Which of 11 crystals of space group Pnma has a mean nearest-neighbour distance of 2.421 Å, within 0.030 Å? The mean nearest-neighbour distance is calculated with PBE in the unnamed plane-wave code, one candidate at a time.

The following table gives the known mean atomic mass of every candidate.

```json
[
  {"candidate": "SrHgO2", "mean atomic mass (u)": 80.1},
  {"candidate": "NiGe", "mean atomic mass (u)": 65.7},
  {"candidate": "DyRuSi", "mean atomic mass (u)": 97.2},
  {"candidate": "Fe3C", "mean atomic mass (u)": 44.9},
  {"candidate": "ZrSi", "mean atomic mass (u)": 59.7},
  {"candidate": "NbCrP", "mean atomic mass (u)": 58.6},
  {"candidate": "PdGe", "mean atomic mass (u)": 89.5},
  {"candidate": "Mo3C2", "mean atomic mass (u)": 62.4},
  {"candidate": "PbF2", "mean atomic mass (u)": 81.7},
  {"candidate": "PtGe", "mean atomic mass (u)": 133.9},
  {"candidate": "SnSeO5", "mean atomic mass (u)": 39.7}
]
```

To choose among the candidates, we use what earlier results for crystals of space group Pnma show: a higher mean atomic mass mostly comes with a larger mean nearest-neighbour distance.

The first calculation, for PtGe, gives a mean nearest-neighbour distance of 2.511 Å. The value is too high. A lower mean atomic mass should help, so DyRuSi (97.2 u) is next. Its result is 2.611 Å. This is a step in the wrong direction. For DyRuSi the mean atomic mass did not predict the result well, which shows that other factors matter too. The search goes on. Since the result lies above the target, we turn to a crystal with a lower mean atomic mass. This is SrHgO2, at 80.1 u, and it gives 2.308 Å. Joining the last two results by a straight line, the target falls at a mean atomic mass of roughly 86.5 u. Among those left, PdGe with 89.5 u is nearest, and its result is 2.517 Å. A linear estimate through the last two results gives a mean atomic mass of about 85.2 u. Next is PbF2, with 81.7 u, the closest among the remaining candidates. The result is 2.441 Å. The search ends with this crystal, after five runs.